Suppose we want a crystal with a maximum zone-centre phonon frequency without LO shift of 639 cm⁻¹, give or take 20 cm⁻¹, among 9 crystals of four elements. We calculate the maximum zone-centre phonon frequency without LO shift of the candidates one by one with PET-MAD-S 1.6, using UPET. The following table gives, for each candidate, the mean nearest-neighbour distance found in earlier calculations.

| candidate | structure | mean nearest-neighbour distance (Å) |
|---|---|---|
| KPb2PCl2 | P-6m2 | 3.011 |
| NbVSiC | R3m | 2.219 |
| InCu2Au2Sn | I4mm | 2.691 |
| HfSi2SnC2 | P3m1 | 2.108 |
| LaSc4Al2N7 | I4mm | 2.069 |
| Zn3BiAs2P | P-6m2 | 2.471 |
| BePbTeC | I2_12_12_1 | 2.128 |
| ReWMoSe9 | P3m1 | 2.298 |
| ZnHgTeS | R3m | 2.466 |

Among crystals of four elements, earlier results show that the maximum zone-centre phonon frequency without LO shift is mostly lower when the mean nearest-neighbour distance is larger. This guided which candidate we tried. The calculation for ReWMoSe9, the first candidate, gives 307 cm⁻¹. The result is below the target. Following the rule of thumb, we turn to a smaller mean nearest-neighbour distance and try LaSc4Al2N7 (2.069 Å), which gives 775 cm⁻¹. If the result changes linearly with the mean nearest-neighbour distance through the last two points, the target lies at about 2.136 Å. We therefore take BePbTeC, whose mean nearest-neighbour distance of 2.128 Å is the closest left, and get 1053 cm⁻¹. Against the rule of thumb, BePbTeC takes us further from the target. The mean nearest-neighbour distance is clearly not the whole story, but the search goes on. Since we are above the target, we look for a larger mean nearest-neighbour distance. For NbVSiC it is 2.219 Å, and the result is 652 cm⁻¹. This crystal is therefore the one we set out to find, with 639 cm⁻¹ as the target, and no further candidates needed checking.